# Adjusting pressure to reach a chosen lattice parameter c in Sr2Zr2P3Cl3 (Amm2)

The lattice parameter c of Sr2Zr2P3Cl3 (Amm2) should come to 12.838 Å (tolerance 0.030 Å). The pressure is varied, and each setting is calculated with PBE in Quantum ESPRESSO. The available settings are 0, 0.5, 1 and 2 GPa, and no others can be run.

At 0 GPa the result is 13.091 Å. Current value too high. As pressure usually shortens the lattice parameters, 1 GPa is the setting to try now. It gives 12.749 Å.

Results at 0 GPa and 1 GPa lie on either side of the target. Next, 0.5 GPa: 12.897 Å. No setting meets the tolerance. The target of 12.838 Å lies between the results of 0.5 GPa and 1 GPa, which are neighbours, but neither is close enough. Closest is 0.5 GPa, at 12.897 Å. A straight line between the two results reaches the target at about 0.70 GPa.